### Selecting a crystal by its effective hole mass from among crystals of three elements

The task is to find, among 14 crystals of three elements, a crystal with an effective hole mass of 1.750 mₑ, within 0.090 mₑ. Candidates are calculated one after another with r2SCAN in the unnamed code. Values of the minimum direct gap from earlier calculations are available for all candidates and are listed below.

```
candidate          minimum direct gap (eV)
CsMgBi (P4/nmm)                       1.07
Sc4GaN5 (I4/mmm)                      0.55
GaInO3 (R3c)                          2.51
ZnCd2Te3 (Imm2)                       1.28
MgZn4S5 (I-4m2)                       2.89
LiBS2 (I-42d)                         2.82
Ti3Pb2O8 (C2/m)                       2.15
AlInO3 (R-3c)                         2.81
Li4HN (I4_1/a)                        2.85
Al5InAs6 (P31m)                       2.01
MgSiAs2 (I-42d)                       1.53
HfGe3O8 (P-42m)                       2.59
Zn7CdO8 (Amm2)                        0.89
MgZn2Te3 (P6_3mc)                     1.90
```

Since earlier results for crystals of three elements show that a larger minimum direct gap mostly comes with a larger effective hole mass, the candidates are chosen with this in mind.

For AlInO3, taken first, the result is 5.658 mₑ.

Since the value lies above the target, Zn7CdO8 follows, with its smaller minimum direct gap of 0.89 eV. It yields 0.451 mₑ.

According to a straight line through the last two points, the target lies at a minimum direct gap of about 1.37 eV. The remaining candidate closest to this is ZnCd2Te3 (1.28 eV), giving 0.216 mₑ.

Against expectation, the result for ZnCd2Te3 is further from the target than before. Other factors besides the minimum direct gap must play a role. We continue. Since the value lies below the target, Ti3Pb2O8 follows, with its larger minimum direct gap of 2.15 eV. It yields 0.664 mₑ.

This is too low, so a crystal with a larger minimum direct gap is chosen next: HfGe3O8, with a minimum direct gap of 2.59 eV. It gives 1.749 mₑ.

This agrees with the target of 1.750 mₑ within the tolerance, which identifies the crystal sought after five runs.